### Determination of the strain along [001] under uniaxial stress at which Pb7SeS6 (C2/m) attains a given mean nearest-neighbour distance

The question to be answered is at which strain along [001] under uniaxial stress the mean nearest-neighbour distance of Pb7SeS6 (C2/m) reaches 2.982 Å, within 0.001 Å. It is answered by calculations with r2SCAN in the unnamed plane-wave code. It is assumed that runs are possible at -1, 0, +1 and +2 % and at no other settings.

A first run is made at 0 %, and a value of 2.986 Å is obtained.

It is known that stretching a crystal usually moves its atoms apart. With the current value too high, the setting is therefore moved to -1 %, and 2.982 Å is obtained.

This is within the tolerance, and the search is ended.